At which share of Sn replaced by Pt the mean nearest-neighbour distance of SnS2 (CdI2 type) reaches 2.51 Å, within 0.01 Å, is determined below by a series of rVV10 calculations in the unnamed code. The available runs are restricted to the settings 0, 25, 50, 75 and 100 %.

The search starts at 100 %, where the result is 2.43 Å. Because the initial run was made at the extreme setting and its value was too low, the search could continue in one direction only. At 75 % the value is 2.45 Å. A linear estimate from the last two runs places the target near 0 %. The closest setting available, 0 %, yields 2.62 Å.

A straight line through the last two runs reaches the target at about 49 %. The nearest available setting is 50 %, which gives 2.47 Å. From the last two runs, a linear estimate puts the target at approximately 37 %. The next run is therefore at 25 %, the nearest setting available, and gives 2.52 Å. This meets the target within the tolerance, and the search is concluded.